### Selecting a crystal with a target density from crystals of two elements

Which of 15 crystals of two elements reaches a density of 5.787 g/cm³, within 0.500 g/cm³? To answer this, the density is calculated with PET-OMAD-S in UPET, one candidate after another.

For all candidates the mean atomic mass is known in advance, as the following table shows.

```
candidate             mean atomic mass (u)
Ag4Au (R-3m)                        125.69
VPt2 (Immm)                         147.03
SrIn2 (P6/mmm)                      105.75
SnSb (rock salt)                    120.23
PtIr3 (Cu3Au type)                  192.94
Ag2Bi (R-3m)                        141.57
CdS (zinc blende)                    72.23
CuS (zinc blende)                    47.80
Ca2Pb (antifluorite)                 95.79
HfPd3 (P6_3/mmc)                    124.44
Li3Bi (Fm-3m)                        57.45
CuRh3 (P-6m2)                        93.07
HfO2 (fluorite)                      70.16
ZrSi (Cmcm)                          59.65
MgAg3 (P6_3/mmc)                     86.98
```

Among crystals of two elements, a higher mean atomic mass has mostly gone together with a higher density in earlier results, which provides a guide for the search. For the first candidate, Ca2Pb, the result is 4.476 g/cm³. Because the value is below the target, SrIn2 is tried next, since its mean atomic mass of 105.75 u is higher. It returns 6.073 g/cm³. This crystal is therefore the one that was sought, and the search ends here.